**Finding the pressure that gives Li (bcc) the wanted product of resistivity and mean free path**

This page tracks a search: what pressure brings the product of resistivity and mean free path of Li (bcc) to 8.4 ×10⁻¹⁶ Ω m², to within 0.1 ×10⁻¹⁶ Ω m²? The calculations use PBE in SIESTA 5.4.2. We pick the answer from 0, 1, 2 and 4 GPa, because those are the only settings we can run.

Our first run uses 2 GPa and returns 8.6 ×10⁻¹⁶ Ω m². This is too high, and one run does not show which way to go, so we try 1 GPa next. It gives 8.9 ×10⁻¹⁶ Ω m². Since that step goes the wrong way, we try 4 GPa, on the other side, which gives 8.1 ×10⁻¹⁶ Ω m². No setting reaches 8.4 ×10⁻¹⁶ Ω m² within the tolerance. The target lies between the results for 2 GPa and 4 GPa, but neither comes close enough. The closest is 2 GPa, with 8.6 ×10⁻¹⁶ Ω m². A straight line between the two results reaches 8.4 ×10⁻¹⁶ Ω m² at about 2.8 GPa.